Question: what share of In replaced by Al gives In4As3P (Amm2) a lattice parameter c of 12.2432 Å, within 0.0500 Å? The runs below use SevenNet-l3i5 as implemented in SevenNet. Runs are available at 0, 25, 50, 75 and 100 % and at no other settings.

The first run, at 75 %, gives 11.6104 Å. That is too low, and one run does not show which way to go, so I try 100 %. It gives 11.3274 Å. A straight line through the last two runs reaches the target at about 19 %. The nearest available setting is 25 %, which gives 12.0552 Å. A linear estimate from the two latest runs gives about 6 %. The closest setting I can use is 0 %. It gives 12.2774 Å. With 12.2774 Å at 0 %, the target of 12.2432 Å is met, using four runs in all.